Using PBEsol in VASP, we look for the biaxial strain in the (001) plane that brings the strain normal to the plane of Sr2RuSnO6 (I4/m) to -1.095 %, within 0.100 %. Runs are available at -1.6, -0.8, +0.8 and +1.6 % and at no other setting, so the answer must be one of these.

At +0.8 %, our first run yields -0.559 %. The last value is too high, and a crystal that is stretched in a plane usually gets thinner across it. So we step to +1.6 %, where the calculation returns -1.079 %. We are now within the tolerance, so no further run is needed. The search takes two runs in total.